Out of 11 crystals of four elements, one is sought whose mean nearest-neighbour distance equals 2.708 Å within 0.030 Å. The mean nearest-neighbour distance is computed candidate by candidate with PET-MAD-S 1.6 in UPET. For each candidate the mean atomic mass is known in advance, as listed below.

```
candidate   structure  mean atomic mass (u)
KNa2InF6        Fm-3m                 31.39
ScAl2In3N6       C2/m                 43.95
PtReTe2S2        Imm2                116.77
Zr3HfCN3          R3m                 63.27
CsKHfF6          P3m1                 51.61
GaIn3Te3Se         P1                109.49
Al4Ga4SbN7         Pm                 37.91
CaMgTe2Se8        I-4                 79.28
Sn2BrNF4         Pmmm                 50.92
MgCdAuSn        F-43m                113.10
BaMgCl2F2        R-3m                 45.09
```

The choice among candidates rests on a trend seen earlier for crystals of four elements. There, a larger mean nearest-neighbour distance mostly accompanies a higher mean atomic mass.

First, ScAl2In3N6 is examined. Its mean nearest-neighbour distance is 2.145 Å. This result is too low. A crystal with a higher mean atomic mass is taken next. This is GaIn3Te3Se, with a mean atomic mass of 109.49 u, and it gives 2.962 Å. Drawing a straight line through the two latest results gives a mean atomic mass of roughly 89.11 u. Among those left, CaMgTe2Se8 lies nearest, at 79.28 u. It yields 2.690 Å. This crystal is therefore the one sought, and the search ends.